## On the pressure required for a chosen maximum zone-centre phonon frequency without LO shift in SiC (wurtzite)

We determine the pressure at which the maximum zone-centre phonon frequency without LO shift of SiC (wurtzite) reaches 826.23 cm⁻¹ to within 1.00 cm⁻¹, using PBE calculations in VASP. Runs are available exclusively at 0, 1.5, 3 and 6 GPa, and no intermediate settings were examined.

Starting at 0 GPa, we obtain 815.91 cm⁻¹. Because the first run, performed at the limiting setting, fell short of the target, the search is confined to one side, and 3 GPa is evaluated next, yielding 828.89 cm⁻¹.

Since the target falls between the values obtained at 0 GPa and 3 GPa, an intermediate setting, 1.5 GPa, is chosen next. It gives 822.42 cm⁻¹. The target of 826.23 cm⁻¹ lies between the results for the adjacent settings 1.5 GPa and 3 GPa, yet neither falls within the tolerance. The closer of the two is 3 GPa, at 828.89 cm⁻¹, and linear interpolation places the target at approximately 2.4 GPa.